For BP (P6_3/mmc), we look for the strain along [1-100] under uniaxial stress that brings the volume per atom to 15.935 Å³, to within 0.010 Å³, using rev-vdW-DF2 calculations in VASP. Runs can be done only at -1, -0.5, 0, +0.5 and +1 %, and at no other settings.

The search opens with a run at -1 %. The result is 15.723 Å³.
So far the result is too low, and stretching a crystal usually gives it more volume. That points to -0.5 %, and the run there gives 15.783 Å³.
Drawing a straight line through the last two results puts the target near +0.77 %. We run the nearest available setting, +1 %, and get 15.963 Å³.
The target lies between the results at -0.5 % and +1 %, so the next run is at +0.5 %, between the two. It gives 15.903 Å³.
This one has no exact answer. +0.5 % and +1 % sit next to each other and their results enclose 15.935 Å³, but both are outside the tolerance. +1 % gives the closest value, 15.963 Å³. Drawing a straight line between the two results, the target would be reached at around +0.77 %.